The aim is to find, among 11 crystals of space group Cmmm that contain oxygen, one with a band gap of 1.357 eV (tolerance 0.100 eV). Each candidate is calculated in turn with PBE in VASP. Below are the formation energies of the candidates, as found in earlier calculations.

\begin{tabular}{lr}
\hline
candidate & formation energy (eV/atom) \\
\hline
ZrGeO4 & -2.44 \\
Ta2IrRuO8 & -1.85 \\
HfTeO4 & -2.15 \\
LuSc2Al3O9 & -2.96 \\
TaTeO & -1.14 \\
BaSrZr2O6 & -3.29 \\
TaSeO & -1.47 \\
Ti3TaO8 & -2.98 \\
ScNbO4 & -3.06 \\
GeTeO4 & -1.10 \\
Y2ScTaO7 & -3.25 \\
\hline
\end{tabular}

Earlier results for crystals of space group Cmmm that contain oxygen show that those with a higher formation energy mostly have a smaller band gap, which guides the choice.

The search begins with GeTeO4, at 0.536 eV. Too low. Next is Ta2IrRuO8, with the lower formation energy of -1.85 eV/atom, giving 0.000 eV. Ta2IrRuO8 took the value further from the target despite its formation energy, so the rule of thumb has limits here. We continue. Since the value is too low, we pick LuSc2Al3O9 with its lower formation energy (-2.96 eV/atom) and obtain 1.588 eV. Since the value is too high, we pick ZrGeO4 with its higher formation energy (-2.44 eV/atom) and obtain 1.298 eV. That matches 1.357 eV within tolerance, and this crystal is the one looked for, found after four runs.